## Adjusting the biaxial strain in the (001) plane to reach a set density in Zn3Pd3GeSn (Pm)

At which biaxial strain in the (001) plane does the density of Zn3Pd3GeSn (Pm) come to 9.420 g/cm³, within 0.020 g/cm³? This was determined from PBEsol calculations performed in VASP. Runs are available at 0, +1.2, +2.4 and +3.6 % and at no other settings.

An initial calculation at 0 % returned 9.609 g/cm³. It is known that stretching a crystal usually lowers its density. With the current value too high, the search moved to +1.2 %, where the result was 9.541 g/cm³.

From a linear estimate through the last two runs, the target should be reached at roughly +3.3 %. At +3.6 %, the closest accessible setting, the value was 9.360 g/cm³. The last two results, joined by a straight line, point to about +2.8 %. A calculation at the nearest available setting, +2.4 %, gave 9.461 g/cm³. No setting met the tolerance. The target of 9.420 g/cm³ lies between the results for +2.4 % and +3.6 %, which are neighbouring settings, but neither result is close enough. The nearer of the two is +2.4 %, with 9.461 g/cm³, and linear interpolation between them places the target at about +2.9 %.